## Matching a wanted density within crystals of space group Ima2

The task is to pick out, from 10 crystals of space group Ima2, one with a density of 11.7 g/cm³ within 0.3 g/cm³. The candidates are calculated singly with LDA in VASP.

Here is the mean atomic mass of each candidate, which we already know:

| candidate | mean atomic mass (u) |
|---|---|
| SiO2 | 20.03 |
| HfSiO4 | 45.10 |
| Ta2NbC3 | 81.81 |
| Ta2NbN3 | 82.80 |
| GeSnN2 | 54.84 |
| ZrWGe | 115.90 |
| HfSnN2 | 81.30 |
| ZnSiN2 | 30.37 |
| ZnGeN2 | 41.51 |
| ZnSnN2 | 53.03 |

Earlier results for crystals of space group Ima2 show that those with a higher mean atomic mass mostly have a higher density. We use this to guide the choice. The first candidate is HfSnN2, and it gives 8.3 g/cm³. That is too low, so we moved to a crystal with a higher mean atomic mass: ZrWGe, at 115.90 u. It gives 11.5 g/cm³. That matches the target of 11.7 g/cm³, so this crystal is our answer and the search is done.